### Choosing the pressure that gives RuMoTe2Se2 (P2/m) a wanted mean nearest-neighbour distance

We look for the pressure at which RuMoTe2Se2 (P2/m) has a mean nearest-neighbour distance of 2.526 Å. A deviation of up to 0.001 Å is accepted. The calculations use LDA in SIESTA. The available settings are limited to 0, 1, 2 and 4 GPa.

The first run is at 0 GPa. It gives 2.548 Å. The current value is too high. From physics, pressure usually brings the atoms closer together. The search therefore moves to 2 GPa. This run gives 2.537 Å. The last two runs define a straight line. That line meets the target at about 4.0 GPa. The next run is at the nearest available setting, 4 GPa, and gives 2.526 Å. The result falls inside the tolerance. The search is complete.